Which of these 13 crystals of space group Immm comes to a density of states near the Fermi level of 0.29 states/eV per atom within 0.03 states/eV per atom? Candidates are taken one at a time, with LDA calculations in FLEUR MaX-R8.1. Before these calculations, all structures were relaxed with r2SCAN.

Known values of mean atomic mass for all candidates:

| candidate | mean atomic mass (u) |
|---|---|
| VNi2 | 56 |
| ZrTi2N3 | 38 |
| Ca2CuO3 | 32 |
| TaNb2P3 | 77 |
| HfTa2C3 | 96 |
| ZrTi2C3 | 37 |
| Ti2VC3 | 30 |
| HfTi4N5 | 44 |
| Sr2CuO3 | 48 |
| Ti2TaC3 | 52 |
| NiIr2 | 148 |
| TaNb2N3 | 68 |
| Ta2VC3 | 75 |

For crystals of space group Immm, earlier data show a higher density of states near the Fermi level mostly accompanying a higher mean atomic mass. That trend informs which candidate comes next. First up is Sr2CuO3, which gives 0.12 states/eV per atom. The value falls short, so we pick TaNb2N3, with a higher mean atomic mass of 68 u. Result: 0.47 states/eV per atom. By a linear estimate the target sits at a mean atomic mass of about 58 u, so the next candidate is VNi2, with 56 u, the nearest of those left. Result: 0.87 states/eV per atom. The rule of thumb fails for VNi2, whose result is further off than before. So more than mean atomic mass is at work here. Carrying on. Since that is too high, Ti2TaC3 is run next for its lower mean atomic mass (52 u). It gives 0.28 states/eV per atom. That matches the target of 0.29 states/eV per atom. Search closed after four runs.